A search among crystals that contain molybdenum for a chosen mean nearest-neighbour distance

Using SCAN in VASP, I calculated the mean nearest-neighbour distance for one candidate at a time, to find which of 11 crystals that contain molybdenum reaches 2.614 Å within 0.030 Å. For all candidates the mean atomic mass was already available, as follows:

| candidate | mean atomic mass (u) |
|---|---|
| HfMoSi2 (Pmm2) | 82.7 |
| NbMo (Cmmm) | 94.4 |
| NbW2MoSi8 (Cmmm) | 65.1 |
| WMoO6 (Cmm2) | 47.0 |
| Nb2Mo3 (C2/m) | 94.7 |
| ZrMo3N4 (P2/m) | 54.4 |
| CrMo3CN3 (Pm) | 49.2 |
| MoB2 (P6/mmm) | 39.2 |
| TiMoSi2 (Pmmm) | 50.0 |
| CaMoPb2O6 (Fm-3m) | 64.6 |
| CaMoO4 (I4_1/a) | 33.3 |

In earlier results for crystals that contain molybdenum, the mean atomic masses and mean nearest-neighbour distances mostly rise together, a higher mean atomic mass going with a larger mean nearest-neighbour distance. I used this when choosing among the candidates.

The search began with CaMoO4, which gave 1.885 Å.

To bring the value up, the next crystal needed a higher mean atomic mass. I took HfMoSi2, with 82.7 u, and the result was 2.637 Å.

The search can stop here, as this crystal matches the target value, 2.614 Å.